# Which of the crystals that contain germanium has the wanted electronic permittivity?

Here the question is which of 10 crystals that contain germanium reaches an electronic permittivity of 6.919, within 0.090. The candidates are calculated with r2SCAN in the unnamed plane-wave code, one at a time. Before these calculations, the structures had been relaxed with another method, PBEsol. The table below lists the band gap of each candidate, taken from earlier calculations.

| candidate | structure | band gap (eV) |
|---|---|---|
| Ge3N4 | I-43d | 2.4 |
| Si3Ge3N8 | Pm | 3.8 |
| MgGeN2 | R-3m | 3.0 |
| Ge2SiN4 | R3m | 2.5 |
| Mg3Si2GeP3N3 | P31m | 2.0 |
| Si2Ge3SnN8 | Pm | 2.7 |
| Si3Ge3N8 | C2 | 3.5 |
| Ge2SnN4 | R3m | 1.4 |
| Si3Ge3N8 | P-6 | 3.7 |
| CsGeCl3 | R3m | 1.6 |

For crystals that contain germanium, a larger band gap has mostly gone together with a lower electronic permittivity in earlier results. We use this to decide which candidate to try.

1. Our first choice is Ge3N4, and its electronic permittivity turns out to be 5.346.
2. As the value falls short of the target, a crystal with a smaller band gap is chosen next. This is Ge2SnN4, at 1.4 eV, and the result is 6.921.

Since the result lies within the tolerance of the target, this is the crystal we were searching for.